Finding the strain along [0001] under uniaxial stress that gives Ti4VCN4 (R3m) a desired uniaxial stress

We next determine the strain along [0001] under uniaxial stress that gives Ti4VCN4 (R3m) a uniaxial stress of 1.8 GPa, within 0.4 GPa, through a series of MACE-MPA-0 calculations in MACE. Runs are available at -1, -0.5, +0.5 and +1 % and at no other settings.

A first run at +1 % returns 3.5 GPa. The value so far is too high. Since more stretching needs more tensile stress, the next run moved to -0.5 %, which gave -1.8 GPa. From a straight line through the last pair of results, the target should be reached near +0.52 %. The nearest setting available to us is +0.5 %, and it yields 1.7 GPa. This is close enough to 1.8 GPa to satisfy the tolerance, and the search stops at this point.